Among 11 crystals of three elements, the aim was to find one with a transverse speed of sound of 1.945 km/s within 0.100 km/s. The transverse speed of sound was calculated for one candidate at a time with SevenNet-l3i5 in SevenNet.

The table below gives the mean nearest-neighbour distance for each candidate, as obtained in previous calculations.

| candidate | structure | mean nearest-neighbour distance (Å) |
|---|---|---|
| TiTaC2 | P4/mmm | 2.1981 |
| SmB5C | P4mm | 1.8032 |
| TiTaMo6 | P4/mmm | 2.7517 |
| In2AsP | P-4m2 | 2.6166 |
| FeCo2Ni | P-6m2 | 2.4550 |
| FePdSn2 | P6/mmm | 2.7297 |
| KInSe2 | R-3m | 2.9469 |
| TaWC | R3m | 2.1355 |
| Ti2SiN | R3m | 2.2321 |
| YCr2B6 | Immm | 1.9315 |
| Mg4MnS5 | P3m1 | 2.4459 |

Earlier results for crystals of three elements showed that those with a larger mean nearest-neighbour distance mostly had a lower transverse speed of sound. This guided the choice of candidates. For YCr2B6, the first crystal calculated, the result was 4.978 km/s. The next candidate, KInSe2, was chosen for its larger mean nearest-neighbour distance of 2.9469 Å, because the previous value was too high. It gave 1.820 km/s. As the last result was too low, the search moved to a smaller mean nearest-neighbour distance and took TiTaMo6 (2.7517 Å), giving 1.980 km/s. With this result, the crystal that was looked for had been found.